## Search among crystals that contain silicon for a specified minimum direct gap

Among 12 crystals that contain silicon, a crystal with a minimum direct gap of 0.77 eV (tolerance 0.10 eV) is sought. Candidates are calculated one after the other with SCAN using VASP. For each candidate, the mean atomic mass is available in advance, as shown below.

| candidate | structure | mean atomic mass (u) |
|---|---|---|
| SnSiO4 | Cc | 35.13 |
| Si2GeSnO8 | Cmmm | 31.29 |
| Si3Ge | P-3m1 | 39.22 |
| SiPbO4 | Cmmm | 49.88 |
| SiGe | Pmc2_1 | 50.36 |
| Si6GeSn5 | Cm | 69.56 |
| Si3Ge | R3m | 39.22 |
| HfNiSi | half-Heusler | 88.42 |
| SiGe | zinc blende | 50.36 |
| HfSiO4 | Cmmm | 45.10 |
| Si3GeSnC3 | C2 | 38.95 |
| SiC | wurtzite | 20.05 |

The choice is guided by earlier results for crystals that contain silicon, in which the minimum direct gap is mostly smaller where the mean atomic mass is higher. Starting with Si2GeSnO8, the result is 3.28 eV. Too high a value calls for a higher mean atomic mass, and Si6GeSn5, with 69.56 u, is calculated next, yielding 0.28 eV. As the value lies below the target, SiGe (Pmc2_1) is selected, having a lower mean atomic mass of 50.36 u. It gives 0.84 eV. For SiGe (Pmc2_1), 0.84 eV is found, which satisfies the target. In all, three runs were required.